Our goal is a maximum zone-centre phonon frequency without LO shift of 687.3 cm⁻¹, within 10.0 cm⁻¹, among 13 crystals of space group C2/m that contain oxygen. We compute the maximum zone-centre phonon frequency without LO shift of one candidate after another with MACE-MPA-0 in MACE.

The next table collects the bulk modulus for each candidate, as found in earlier calculations.

\begin{tabular}{lr}
\hline
candidate & bulk modulus (GPa) \\
\hline
GdGa3O6 & 115.51 \\
Lu4HfSe4O4 & 78.05 \\
Lu2AlGaO6 & 177.03 \\
InAg7O4 & 41.37 \\
Lu4ZrSe4O4 & 73.25 \\
YAl3O6 & 137.88 \\
Lu4TiSe4O4 & 80.44 \\
Ba2Sn3O8 & 91.98 \\
ZnSnO2 & 67.87 \\
Ca3PbO4 & 98.42 \\
NaSn2BiO6 & 47.94 \\
HfSiGe2O8 & 216.46 \\
Hf4TiO10 & 247.09 \\
\hline
\end{tabular}

For crystals of space group C2/m that contain oxygen, earlier results link a higher bulk modulus to a higher maximum zone-centre phonon frequency without LO shift in most cases. We let this steer the search. For YAl3O6, our first candidate, the maximum zone-centre phonon frequency without LO shift is 843.4 cm⁻¹. Since the value lies above the target, we move to a lower bulk modulus and take NaSn2BiO6, at 47.94 GPa. It yields 688.7 cm⁻¹. This crystal meets the requirement, and we end the search.